A search among crystals that contain manganese for a prescribed volume per atom

Among 15 crystals that contain manganese, one with a volume per atom within 0.3 Å³ of 17.3 Å³ is sought. Calculations are performed with SCAN in VASP for a single candidate at a time.

The following table gives the known mean atomic mass for every candidate.

```
candidate    structure  mean atomic mass (u)
Mn2NiPtSb2       P-62m                 101.2
MnCo         CsCl type                  56.9
MnCoNi6           R-3m                  58.3
MnFeNi9Pd         P4mm                  62.1
MnNi3       Cu3Au type                  57.8
Li2MgMnPd4        R-3m                  64.9
MnFeNi9Pt         P4mm                  69.5
MnPd         CsCl type                  80.7
Mn2Ni9Pt        P4/mmm                  69.4
RbMnSb          P4/nmm                  87.4
MnIr3         P6_3/mmc                 157.9
MnCO3             R-3c                  23.0
Ti2MnOs        Heusler                  85.2
MnIr            P4/mmm                 123.6
MnFeCoNi9         P4mm                  58.2
```

Among crystals that contain manganese, a higher mean atomic mass has in earlier results mostly gone with a larger volume per atom, and the selection is guided accordingly.

MnFeCoNi9 is calculated first. Its volume per atom is 10.7 Å³. Since the result is too low, the search moves to a higher mean atomic mass. The candidate Mn2NiPtSb2, whose mean atomic mass is 101.2 u, gives 17.3 Å³. Accordingly, this is the crystal sought, and the search is concluded.